To find an effective electron mass of 0.063 mₑ within 0.010 mₑ among 11 crystals that contain cadmium, the candidates are calculated one by one with r2SCAN in GPAW. The geometries had been optimized with PBEsol prior to the calculations reported here. Earlier calculations provide the band gap for all candidates. These values are collected below.

| candidate | structure | band gap (eV) |
|---|---|---|
| MgZnCd2O4 | P3m1 | 0.48 |
| Mg3Zn2CdTe6 | P3m1 | 1.69 |
| Cd4SeS3 | Pm | 1.41 |
| CdPbTe2 | P3m1 | 0.95 |
| CaCdC2O6 | R-3 | 4.28 |
| CdS | wurtzite | 1.65 |
| ZnCdHg2Te4 | I-42m | 0.53 |
| Cd3HgTe2Se2 | Pm | 0.39 |
| BeCd3SeS3 | P3m1 | 1.49 |
| MgCd2Te3 | P3m1 | 1.66 |
| ZnAl4CdO8 | F-43m | 3.88 |

Among crystals that contain cadmium, a larger band gap mostly goes with a larger effective electron mass, according to earlier results. The search makes use of this. The search starts with MgCd2Te3, whose effective electron mass comes out as 0.127 mₑ. Because the result is too high, Cd4SeS3 is calculated next. Its band gap of 1.41 eV is smaller, and it yields 0.142 mₑ. Contrary to the rule of thumb, Cd4SeS3 lies further from the target than the previous candidate. Other factors besides the band gap evidently matter, and the search goes on. To bring the value down, the next candidate is CdPbTe2, with a smaller band gap of 0.95 eV. Its result is 0.319 mₑ. The calculation for CdPbTe2 did not bring the result closer to the target, which shows that factors other than the band gap play a part. The search goes on. To bring the value down, the next candidate is Cd3HgTe2Se2, with a smaller band gap of 0.39 eV. Its result is 0.062 mₑ. This is the crystal that was looked for, and the search ends.